Calculations with HSE06, run in VASP, are used to find the biaxial strain in its plane at which Al2SeS (single layer) has a band gap of 2.666 eV to within 0.020 eV. Structures come from an earlier relaxation with PBEsol. No settings other than 0, +1.5, +3 and +6 % are available for calculation.

The first run, at 0 %, gives 2.824 eV. An extreme setting was tried first and gave too high a value. The remaining options all lie on one side, so +1.5 % comes next: 2.743 eV.

A linear estimate from the last two runs puts the target near +2.9 %. The closest setting available, +3 %, gives 2.654 eV. The result is close enough to the target, and no further runs are needed.